The aim of this search is to find the biaxial strain in the (010) plane at which the mean nearest-neighbour distance of Zr5HfN6 (C2/m) reaches 2.2641 Å, within 0.0010 Å. The question is answered with PET-OMAD-S calculations in UPET 0.3.1. Runs can be carried out only at -0.75, 0, +0.75 and +1.5 %, so the answer has to be found among these settings.

As a starting point, a run at +0.75 % yields 2.2596 Å.

So far the value is too low. Since stretching a crystal usually moves its atoms apart, the next setting should lie on the side that corrects this, and +1.5 % was chosen. It gave 2.2642 Å.

This result lies close enough to the target, so no further runs are needed.

By interpolation between the calculated results, exactly 2.2641 Å would correspond to a setting of about +1.484 %.